Goal: a mean nearest-neighbour distance of 1.8923 Å (within 0.0010 Å) for TaAlO4 (P-4m2), to be reached by adjusting the pressure. All runs used PET-OMat-S+D3(BJ) in UPET. The runs were limited to 0, 4, 8, 12 and 16 GPa. No other settings were possible.

Started at 0 GPa. Result: 1.9111 Å.

Since the value was too high and pressure usually brings the atoms closer together, the setting was moved to 4 GPa. That run gave 1.9059 Å.

A straight line through the last two runs reached the target at about 14.5 GPa. The nearest available setting was 16 GPa, which gave 1.8919 Å.

This result was close enough to the target of 1.8923 Å, within the tolerance, and the search was finished.